**Which pressure gives Pt (diamond) the shortest interatomic distance we want?**

For Pt (diamond), which pressure gives a shortest interatomic distance of 2.506 Å, within 0.003 Å? I find out by running PBE calculations in the unnamed code. Keep in mind that the calculations cover just -2, -1, 0, 0.3, 0.7, 1.5, 3, 5, 7.5 and 10 GPa. Values in between were not computed.

Starting at 3 GPa, I obtain 2.481 Å.

The value so far is too low. Since pressure usually brings the atoms closer together, I know which side to search on, and I try 1.5 GPa next. It gives 2.490 Å.

According to a linear estimate from the last two runs, about -1.17 GPa should hit the target. The nearest available choice is -1 GPa. It yields 2.508 Å.

This meets the target of 2.506 Å within the tolerance, and the search stops.